Finding a crystal with a set band gap among crystals of space group Cm

We searched 9 crystals of space group Cm for one with a band gap of 1.929 eV (within 0.080 eV). Candidates were calculated one after another with LDA in GPAW. The structures used here had been relaxed beforehand with PBE.

The candidates and their already known mean atomic masses were as follows.

```
candidate      mean atomic mass (u)
Cu4AgRh                       77.49
Ni2PdPtIr4Si8                 88.28
AlGa4N5                       37.59
GeSnSb2Te5                   119.21
RbKAu6S4                     119.55
AlGa4P5                       46.07
YAlInN3                       45.45
AlGa4As5                      68.05
AlGa7SbP7                     53.35
```

Earlier results for crystals of space group Cm showed that those with a higher mean atomic mass mostly have a smaller band gap. This guided the choice of candidates. A first calculation for GeSnSb2Te5 gave 0.000 eV. Since the result was too low, we chose AlGa7SbP7, with a lower mean atomic mass (53.35 u). Its result was 0.218 eV. The result fell short of the target, so we went to AlGa4N5, whose mean atomic mass of 37.59 u is lower. It gave 2.089 eV. Following a straight line through the last two points, we aimed for a mean atomic mass of about 38.94 u. The nearest remaining crystal, YAlInN3 at 45.45 u, gave 1.909 eV. The result was within the tolerance, and the search ended with this crystal.